Aim: find the biaxial strain in the (100) plane at which Ga3AlAs4 (Pmm2) has a strain normal to the plane of 0.82 % (tolerance 0.10 %). Method: GFN1-xTB, run in tblite. We are restricted to -2, -1, +1 and +2 %. Any other setting cannot be run.

The first calculation, at +2 %, comes out at -1.17 %. The result is too low, and a crystal that is stretched in a plane usually gets thinner across it. Moved to +1 % accordingly, which gives -0.61 %. Drawing a straight line through the last two points puts the target near -1.6 %. The closest setting on offer is -2 %. Result: 1.62 %. From a linear estimate the target lies at about -0.9 %. The run at -1 %, as near as is available, gives 0.77 %. This is close enough to 0.82 %, so the search ends here, after four runs.